## Which of the crystals of three elements has the wanted minimum direct gap

The target is a minimum direct gap of 3.52 eV, within 0.20 eV. There are 10 crystals of three elements to choose from. Candidates are calculated one by one, using HSE06 in the unnamed code. Before these calculations, the structures were relaxed. The method for that step was r2SCAN.

No calculation is needed for the mean atomic mass. It is known for every candidate, as listed.

| candidate | mean atomic mass (u) |
|---|---|
| SrBi2O6 (P-31m) | 66.8 |
| BeHg2S3 (Imm2) | 84.4 |
| NbInO4 (C2/m) | 45.3 |
| LaBiO4 (C2/c) | 68.6 |
| ScCuS2 (I-42d) | 43.2 |
| Cd6SeS5 (P3m1) | 76.1 |
| ScTaO4 (C2/c) | 48.3 |
| LiAlO2 (I-42d) | 16.5 |
| BaSnO3 (cubic perovskite) | 60.8 |
| GaIn2N3 (I-4m2) | 56.9 |

For crystals of three elements, earlier results link two properties. When the mean atomic mass is higher, the minimum direct gap is mostly smaller. The search follows this trend.

First comes GaIn2N3. Its result is 1.01 eV. The value falls short. So the search moves to a lower mean atomic mass. Next is LiAlO2, with 16.5 u. It yields 7.15 eV. The last two results define a straight line. That line meets the target at a mean atomic mass near 40.4 u. So ScCuS2 is next, at 43.2 u. It yields 2.45 eV. In all, three runs were made. None of them gave the wanted crystal. By the rule that guided the search, its mean atomic mass should be between 16.5 u and 43.2 u. No untried candidate has a mean atomic mass in that range. The closest value, 2.45 eV, was found for ScCuS2.